# Searching crystals of space group Pm-3m for a crystal with a wanted effective electron mass

Among 9 crystals of space group Pm-3m, we look for an effective electron mass of 0.237 mₑ, allowing 0.010 mₑ. Candidates are calculated one after another with r2SCAN in VASP 6.6.1.

Earlier calculations give the band gap of each candidate, listed below.

| candidate | band gap (eV) |
|---|---|
| K4ICl3 | 5.22 |
| Sr4Se3S | 2.71 |
| Cs3KF4 | 5.86 |
| SrSn3Te4 | 0.36 |
| Ba3MgO4 | 1.09 |
| Ca3ZnF8 | 5.83 |
| Ca3BiCl3 | 2.16 |
| K3SF | 3.10 |
| Li8TeO3 | 2.27 |

Earlier results for crystals of space group Pm-3m show that those with a larger band gap mostly have a larger effective electron mass, which guides our choice among them.

1. We start with Ca3BiCl3, which gives 0.467 mₑ.
2. To bring the value down, the search moves to a smaller band gap and takes SrSn3Te4 (0.36 eV), which gives 0.126 mₑ.
3. By a linear estimate the target lies at a band gap of about 0.95 eV. Ba3MgO4 (1.09 eV) is the nearest candidate left and gives 0.294 mₑ.

No crystal matching the target of 0.237 mₑ was found. Following the search rule, the results point to a band gap between 0.36 eV and 1.09 eV, yet no untried candidate lies in that interval. The closest result was for Ba3MgO4, at 0.294 mₑ.